To find the biaxial strain in the (100) plane that brings the mean nearest-neighbour distance of Zn2Al3GaO8 (Cm) to 1.9222 Å within 0.0009 Å, a series of PBEsol calculations was run in VASP 6.6.1. Calculations are, however, available only at 0, +0.8, +1.6 and +2.4 %, so the answer must be drawn from these settings alone.

A first calculation at +1.6 % produces 1.9170 Å.

It is known that stretching a crystal usually moves its atoms apart. As the result obtained so far is too low, the search moves accordingly to +2.4 %, where the value is 1.9222 Å. With the target met to within the tolerance, nothing further is required.